Target: change in volume per atom of -3.9 % for BaRuO3 (cubic perovskite), within 0.1 %. Setting to vary: pressure. Calculations with PBEsol in the unnamed code. The available settings are 2, 4, 6 and 8 GPa. Nothing in between can be run.

Run 1, at 6 GPa, gives -3.0 %. Over the target. A second setting is needed, 4 GPa. Result is -2.0 %. From a straight line through the last two results: about 7.8 GPa. Nearest setting, 8 GPa, gives -3.9 %. Close enough to -3.9 %. Search done after three runs.